Using PBE in VASP 6.6.1, we search for the biaxial strain in the (0001) plane at which the density of Rb2HfCdSe4 (P-6m2) equals 4.52 g/cm³ within 0.01 g/cm³. The available runs cover -0.75, 0, +0.75 and +1.5 %, and no other settings.

The calculation at 0 % comes out at 4.48 g/cm³.

The current value is too low. We know that stretching a crystal usually lowers its density. That points to -0.75 % as the next setting, and it gives 4.52 g/cm³. We are within the tolerance now, so the search stops here after two runs.